### Which biaxial strain in the (010) plane gives SrGa2Se4 (Cccm) the right mean nearest-neighbour distance

We want to find the biaxial strain in the (010) plane at which SrGa2Se4 (Cccm) has a mean nearest-neighbour distance of 2.520 Å, give or take 0.002 Å. To get there, we run r2SCAN in VASP 6.6.1. The runs are limited to -1.2, 0, +1.2 and +2.4 %, with nothing in between.

Starting at 0 %, we get 2.530 Å.

So far the result is too high. The physics helps here: stretching a crystal usually moves its atoms apart. Following that, we pick -1.2 %, which comes out at 2.521 Å.

This is close enough to 2.520 Å, within the tolerance, so the search is done after two runs.